### A search over crystals of space group Cm for a target formation energy

Take 15 crystals of space group Cm. We look for a formation energy of -2.248 eV/atom, with a tolerance of 0.100 eV/atom. We calculate one crystal after another with PBEsol in VASP.

Each candidate comes with a known mean atomic mass. The table shows these values.

| candidate | mean atomic mass (u) |
|---|---|
| TiTa2Nb3N6 | 64.4 |
| Al3Ga3Sb2P4 | 54.8 |
| AlGa4SbAs3P | 68.3 |
| Lu2SiGeO7 | 51.1 |
| CaMg2CdO4 | 33.1 |
| Ga6Sb3As2P | 80.4 |
| Sb6Se5C5 | 74.1 |
| In6Sb2As3P | 99.0 |
| Si3SnPbC3 | 55.8 |
| TaVCdO6 | 48.9 |
| HfTiN2 | 63.6 |
| Si7Ge9 | 53.1 |
| Y3AlGa2N6 | 43.1 |
| Ba2SrCdSiGe4 | 88.1 |
| Sc2AlGaS5O | 36.3 |

Earlier results for crystals of space group Cm show a trend. Those with a higher mean atomic mass mostly have a higher formation energy. We use this to guide the choice.

We calculate AlGa4SbAs3P first and get -0.293 eV/atom. The result is too high, so the next mean atomic mass should be lower. Sc2AlGaS5O has 36.3 u. It gives -1.571 eV/atom. The value is above the target. Next comes a crystal with a lower mean atomic mass: CaMg2CdO4, at 33.1 u. Its result is -2.275 eV/atom. That result falls inside the tolerance. The search ends here with this crystal, after three runs.